## Selecting from crystals that contain boron by elastic constant C44

Target: an elastic constant C44 of 22 GPa within 4 GPa, among 10 crystals that contain boron. Each candidate is calculated in turn with PET-OMat-S in UPET 0.3.1.

From previous calculations, the candidates have the following formation energies:

| candidate | structure | formation energy (eV/atom) |
|---|---|---|
| FeBC | P6_3mc | 0.0702 |
| AlBPN | P3m1 | -0.7740 |
| AlGaBP3 | P3m1 | -0.2518 |
| AlInB2N4 | P3m1 | -0.3850 |
| InBSbN | P3m1 | 0.1462 |
| B2Te5 | I4/m | 0.2038 |
| Al3B2P5 | R3m | -0.2738 |
| Ti4BS2N | P-3m1 | -1.3447 |
| Ga3InBAs5 | R3m | -0.0870 |
| ZrHf2B2C | P3m1 | -0.5966 |

In earlier results for crystals that contain boron, formation energies and elastic constants C44 mostly move in opposite directions: a higher formation energy usually means a lower elastic constant C44. This guides the choice.

For AlGaBP3, the first candidate, elastic constant C44 is 51 GPa. Above the target, so a higher formation energy is tried next. FeBC, at 0.0702 eV/atom, gives 52 GPa. Contrary to the rule of thumb, FeBC moved the result away from the target. Something besides formation energy matters here. The search goes on. With the value above the target, we turned to B2Te5, whose formation energy is higher at 0.2038 eV/atom, giving 13 GPa. A straight line through the last two results puts the target at a formation energy of about 0.1730 eV/atom. Nearest among those left is InBSbN (0.1462 eV/atom), giving 24 GPa. Match found after four runs: this crystal meets 22 GPa within tolerance.